I look among 13 crystals that contain gallium for one with a Fermi velocity of 3.140 ×10⁵ m/s, within 0.300 ×10⁵ m/s. Each candidate is calculated separately with LDA in GPAW. Here is the volume per atom of each candidate, as known from previous calculations.

| candidate | structure | volume per atom (Å³) |
|---|---|---|
| ScGaCu2 | Heusler | 13.713 |
| Ga2NiRu | P4/mmm | 12.369 |
| MnGaNi2 | I4/mmm | 11.214 |
| NbGa3 | I4/mmm | 15.090 |
| AlGaNi2 | Heusler | 11.460 |
| GaBi | NiAs type | 24.811 |
| Li2GaIr | F-43m | 12.681 |
| Ga2CuIr | Heusler | 13.292 |
| GaSb | Immm | 22.074 |
| Ga2IrRu | Heusler | 13.243 |
| GaSb | CsCl type | 21.589 |
| LiGa2Ir | Heusler | 13.316 |
| Li2GaPt | F-43m | 13.114 |

In earlier results for crystals that contain gallium, the volume per atom and the Fermi velocity mostly rise together: a larger volume per atom usually means a higher Fermi velocity. I let this guide the search.

Starting with Ga2IrRu, I find 7.193 ×10⁵ m/s.

Since the value is too high, I move to MnGaNi2, whose volume per atom is smaller at 11.214 Å³. The result is 3.087 ×10⁵ m/s.

This is the crystal I was looking for, so the search ends after two runs.